The task is to find, among 14 crystals that contain zinc, a crystal with a formation energy of −0.970 eV/atom within 0.080 eV/atom. We use PBEsol in the unnamed code and treat the candidates one by one.

The following table gives, for every candidate, the mean nearest-neighbour distance known from earlier calculations.

```
candidate     structure  mean nearest-neighbour distance (Å)
Zn2Pb2TeSe2S       P3m1                               2.5745
Zn2SnTe2Se           Cm                               2.6079
ZnSn3O4            Cmmm                               2.2911
Mg3ZnCd2Te6        P31m                               2.7225
Mg2Zn2CdTe5       I-4m2                               2.7024
ZnPbF4           Cmc2_1                               2.0832
Mg3Zn2GeO6         P3m1                               1.9851
ZnCd2Te3             Cc                               2.6890
BaZn3Ga            I4mm                               2.7645
MgHf2ZnO6            R3                               2.0307
Mg3Zn2CuO6         P3m1                               1.9616
ZnIn2O4          spinel                               2.0655
SrZnCdAs2          P3m1                               2.7218
SrZnTeO            Cmcm                               2.1562
```

Earlier calculations on crystals that contain zinc reveal a trend: the crystals with a larger mean nearest-neighbour distance mostly show a higher formation energy as well. The search follows this trend.

For ZnCd2Te3, our first candidate, the calculation yields −0.384 eV/atom. This result is too high, so we turn to a crystal with a smaller mean nearest-neighbour distance: Zn2Pb2TeSe2S, whose mean nearest-neighbour distance is 2.5745 Å. It gives −0.386 eV/atom. Since the result exceeds the target, the next candidate has a smaller mean nearest-neighbour distance. We take ZnSn3O4 (2.2911 Å) and find −0.919 eV/atom. Here the result agrees with the target of −0.970 eV/atom, which identifies this crystal as the one sought.